This part of the data set records a search for the biaxial strain in the (0001) plane that brings the mean nearest-neighbour distance of B6P (R-3m) to 1.7511 Å, to within 0.0020 Å, using calculations with r2SCAN in GPAW. Runs can be carried out at -1.2, 0, +1.2 and +2.4 % and at no other settings.

At 0 %, the starting point, the calculation yields 1.7639 Å.

The result up to here was too high. Given that stretching a crystal usually moves its atoms apart, the appropriate next setting was −1.2 %, and it gave 1.7516 Å. That result lies close enough to the target of 1.7511 Å, and no further runs were needed.